Target for this search: a bulk modulus of 79 GPa, within 1 GPa, among 8 crystals of space group Amm2 that contain phosphorus. Candidates are calculated in turn with r2SCAN in the unnamed code. Earlier calculations already provide mean nearest-neighbour distance for all candidates, summarised in this table.

| candidate | mean nearest-neighbour distance (Å) |
|---|---|
| Al4AsP3 | 2.38 |
| Al4As3P | 2.42 |
| TiPN3 | 1.70 |
| In4SbAsP2 | 2.61 |
| GaIn3P4 | 2.46 |
| GaIn3As2P2 | 2.50 |
| In4As3P | 2.60 |
| Ga4SbAsP2 | 2.42 |

Guiding the choice is a rule from earlier results for crystals of space group Amm2 that contain phosphorus: as mean nearest-neighbour distance rises, bulk modulus mostly falls.

1. The search begins with In4SbAsP2, which gives 57 GPa.
2. The value lies below the target. A candidate with a smaller mean nearest-neighbour distance is needed. GaIn3P4, at 2.46 Å, gives 72 GPa.
3. From the last two results, a straight line points to a mean nearest-neighbour distance of about 2.39 Å. Closest to that is Al4AsP3, with 2.38 Å, which gives 87 GPa.
4. Too high. Next is Al4As3P, whose mean nearest-neighbour distance of 2.42 Å is larger, with a result of 79 GPa.

With this result the crystal that was looked for has been found.